**Screening of crystals that contain platinum for a chosen value of the density**

This search targets a density of 7.260 g/cm³ (within 0.500 g/cm³) among 14 crystals that contain platinum. I calculate candidates one by one with PBE in SIESTA.

The mean atomic mass is already known for every candidate and is listed below.

| candidate | mean atomic mass (u) |
|---|---|
| Ti2ZnPt (P4mm) | 89.05 |
| AuPt3 (C2/c) | 195.55 |
| SrPtAs (P6_3/mmc) | 119.21 |
| Ni5Pt (P2/m) | 81.42 |
| Mn6PtIr (P-6m2) | 89.62 |
| Ca2HfPtO6 (C2/m) | 54.97 |
| SrPtSb (P-6m2) | 134.82 |
| NiPt (R-3m) | 126.89 |
| PtIr3 (Cu3Au type) | 192.94 |
| PtBiSb (R3) | 175.27 |
| LiFeNiPt (Pmmm) | 79.14 |
| AlPtIrAs (Pmn2_1) | 122.30 |
| Ti3PtGe4 (Pm) | 78.65 |
| PdPt (P4/mmm) | 150.75 |

Among crystals that contain platinum, a higher mean atomic mass has mostly gone with a higher density in earlier results, and I rely on this to choose among the candidates.

For the first candidate, SrPtAs, the calculation gives 8.139 g/cm³. Too high. A crystal with a lower mean atomic mass comes next, namely Ti2ZnPt at 89.05 u, which gives 9.388 g/cm³. Against expectation, Ti2ZnPt moves the result away from the target. The mean atomic mass clearly does not tell the whole story. Since the value is too high, the next candidate should have a lower mean atomic mass. I take Ti3PtGe4 (78.65 u), which yields 7.816 g/cm³. The value lies above the target, so I select Ca2HfPtO6, with a lower mean atomic mass of 54.97 u. I find 7.420 g/cm³. I therefore take this crystal as the one I was looking for, since its result meets the target within the tolerance. In total I made four runs.